### Searching crystals of space group Cm that contain nitrogen for a wanted band gap

Among 10 crystals of space group Cm that contain nitrogen, which one has a band gap close to 4.6 eV? We accept anything within 0.1 eV. Each run is an HSE06@PBE calculation in GPAW. All structures had already been relaxed with PBEsol. The values here were calculated on those structures. For each candidate, the mean atomic mass is already known. Here it is:

| candidate | mean atomic mass (u) |
|---|---|
| GaAl3N4 | 25.84 |
| Al2GaIn2N5 | 42.34 |
| YGa2N3 | 45.06 |
| ZrHf5N6O3 | 74.38 |
| Al3InN4 | 31.47 |
| Zr2SiGe3N8 | 38.61 |
| Al5Ga3N8 | 28.51 |
| Al3Ga3P2N4 | 34.01 |
| Al2GaP2N | 33.27 |
| As2PN5 | 31.36 |

For crystals of space group Cm that contain nitrogen, a higher mean atomic mass mostly goes with a smaller band gap. That is what earlier results show. So it guides which candidate we pick. The first candidate is GaAl3N4. Its band gap comes out at 4.9 eV. The result is too high, so the next mean atomic mass should be higher. Al5Ga3N8 has 28.51 u. It gives 4.6 eV. This meets 4.6 eV within the tolerance. So the search has found its crystal.